Target: a mean nearest-neighbour distance of 2.5260 Å ± 0.0004 Å for TiTaNb2Co4 (Amm2). The setting varied is strain along [001] under uniaxial stress, and each run is a PBEsol calculation in VASP. The available settings are limited to -1.6, -0.8, 0, +0.8 and +1.6 %.

Run 1 is at +0.8 % and gives 2.5182 Å.

The result is under the target, but one run alone gives no direction. At -0.8 %, the value is 2.5261 Å.

That lies close enough to 2.5260 Å, and the search stops after two runs.

Between the runs, an interpolated estimate for exactly 2.5260 Å is -0.780 %.